### Which share of Mg replaced by Ca gives MgC2 (P4_2/mnm) the wanted lattice parameter c

We search for the share of Mg replaced by Ca that brings the lattice parameter c of MgC2 (P4_2/mnm) to 5.2033 Å, allowing 0.0030 Å, using r2SCAN in the unnamed plane-wave code. Runs are possible only at 0, 25, 50, 75 and 100 %, so the answer is limited to these settings.

A first run at 75 % yields 5.2127 Å.

This is too high, and one run does not show which way to go. A second run at 50 % gives 5.2046 Å.

That meets the target of 5.2033 Å within the tolerance. The search ends after two runs.